I want to find, among 10 crystals that contain tantalum, one with an effective hole mass of 1.066 mₑ, within 0.050 mₑ. I compute the candidates one after another with revTPSS in VASP 6.6.1. For each candidate the minimum direct gap is available from earlier calculations and is listed here.

| candidate | minimum direct gap (eV) |
|---|---|
| LiTaO3 (R-3) | 4.5 |
| Na3TaS4 (I-43m) | 2.3 |
| TaCu3S4 (P-43m) | 2.4 |
| Ba2Ta2O7 (Fd-3m) | 1.2 |
| Ca2Ta2O7 (Fd-3m) | 2.4 |
| TaTl3Se4 (I-43m) | 2.2 |
| Li2TaAsO6 (R-3) | 3.3 |
| Li2TaSbO6 (R-3) | 3.5 |
| TaAgO3 (R-3c) | 1.9 |
| TaNbN2 (C2) | 0.6 |

Earlier results for crystals that contain tantalum show that those with a larger minimum direct gap mostly have a larger effective hole mass. I use this to guide the choice of the next candidate.

The first candidate is TaAgO3, which gives 1.731 mₑ.

With the result above the target, I go to a smaller minimum direct gap and calculate TaNbN2 (0.6 eV). It gives 0.171 mₑ.

A straight line through the last two results puts the target at a minimum direct gap of about 1.3 eV. Among the remaining candidates, Ba2Ta2O7 comes nearest (1.2 eV). It gives 1.083 mₑ.

This is the crystal sought. The search is complete.